# Identifying, among point defects in crystals that contain tin, a crystal of given gap between filled and empty levels

The task is to find which of 12 point defects in crystals that contain tin has a gap between filled and empty levels of 3.477 eV, within 0.100 eV. The gap between filled and empty levels is calculated for one candidate at a time with HSE06 in the unnamed code. The table below lists the distance to the site's neighbours of each candidate, taken from earlier calculations.

```
candidate     crystal structure                      defect  mean distance to neighbours (Å)
Ga4SnSb2Te                I-42m  Bi-doped, cell of 32 atoms                           2.7509
SnS2                      Fd-3m  Te-doped, cell of 48 atoms                           2.8487
Ba3SnO                    Pm-3m   P-doped, cell of 35 atoms                           3.8165
Ag2HgSnSe2S2                 C2                    12.5% Au                           2.7341
Si6Ge3Sn                   Imm2  Ga-doped, cell of 30 atoms                           2.4226
ZnIn2SnAs4                I-42m   P-doped, cell of 32 atoms                           2.5290
SnO2                       Pbcn                    12.5% Mn                           1.9285
ZnCuAgSnTe4                 I-4  Bi-doped, cell of 32 atoms                           2.9625
CaSnO3                      R-3   S-doped, cell of 40 atoms                           2.5088
Sn3Pb3Se5S                 P3m1  Bi-doped, cell of 48 atoms                           2.9286
Ca2SnO4                    Pbam   V-doped, cell of 28 atoms                           1.9920
CdSnO3                     Pnma                    4.17% Se                           2.4529
```

The selection relies on a trend seen in earlier results for point defects in crystals that contain tin: a larger distance to the site's neighbours mostly accompanies a smaller gap between filled and empty levels. Te-doped SnS2 is calculated first. Its gap between filled and empty levels is 1.701 eV. Since the value falls short of the target, the search moves to a smaller distance to the site's neighbours and takes Ga-doped Si6Ge3Sn (2.4226 Å). Its result is 0.000 eV. The value for Ga-doped Si6Ge3Sn runs counter to the rule of thumb and moves away from the target. Factors other than the distance to the site's neighbours evidently contribute, and further candidates are examined. As the result lies below the target, SnO2 with 12.5% Mn is chosen next for its smaller distance to the site's neighbours of 1.9285 Å. It yields 3.442 eV. The result agrees with the target of 3.477 eV within the tolerance, and this crystal is therefore the one that was sought.